**Choosing the pressure at which Mo (bcc) attains a required density**

For Mo (bcc), which pressure gives a density of 10.55 g/cm³, within 0.02 g/cm³? We answer this with calculations in UPET, using PET-OMAD-S. Calculations can be run only at the following settings: 0, 2.5, 5 and 7.5 GPa.

At 0 GPa, the starting point, the result is 10.39 g/cm³. The value so far is too low. Since pressure raises the density, the next setting to try is 5 GPa, which gives 10.59 g/cm³.

Between 0 GPa and 5 GPa the value passes through the target. A run at 2.5 GPa, within that range, gives 10.49 g/cm³. Since 2.5 GPa and 5 GPa are adjacent settings whose results lie on opposite sides of 10.55 g/cm³, and neither is close enough, no setting satisfies the tolerance. The best available is 5 GPa, which gives 10.59 g/cm³. Linear interpolation suggests the target would lie at about 4.0 GPa.